## Setting the volume per atom of Hf2S (P6_3/mmc) through the choice of pressure

Find the pressure for which the volume per atom of Hf2S (P6_3/mmc) is 18.7 Å³, to within 0.1 Å³. The volume per atom comes from PET-MAD-S 1.6 calculations in UPET 0.3.1. The available settings are 0, 4, 8 and 12 GPa. There are no runs at any other setting.

At 0 GPa, the result is 19.4 Å³.
We know that pressure lowers the volume per atom. With the current value too high, that points to 4 GPa, and the run there gives 18.7 Å³.
That meets the target of 18.7 Å³ within the tolerance, which ends the search.